Which of the crystals that contain aluminium has the shear modulus we want

The question was which of 11 crystals that contain aluminium comes to a shear modulus of 27 GPa, within 3 GPa. I calculated the shear modulus one candidate at a time with PET-MAD-S 1.6+D3(BJ) in UPET.

For each candidate, the formation energy is known from earlier calculations. Here they are:

```
candidate	structure	formation energy (eV/atom)
AlSb	zinc blende	-0.222
YSc3Al4N8	R-3m	-1.780
Al2InAsP2	P3m1	-0.550
Y2AlGa3In2N8	Pm	-0.829
Y2AlGa2InN6	P1	-1.119
Al4Se3S	P-6m2	-0.864
YAlInN3	P3m1	-1.050
AlB2PN2	Cm	-0.638
AlInAsP	P3m1	-0.456
Al2Ga2SbAs3	Amm2	-0.413
AlCuTeS	P-4	-0.658
```

For crystals that contain aluminium, earlier results show the formation energy and shear modulus mostly move in opposite directions: where the formation energy is higher, the shear modulus is mostly lower. That guided the choice. I started with Al2Ga2SbAs3, whose shear modulus came out at 37 GPa. Being too high, the result pointed to a crystal with a higher formation energy. That was AlSb, at -0.222 eV/atom, with a result of 26 GPa. This is therefore the crystal the search was meant to find, reached after two runs.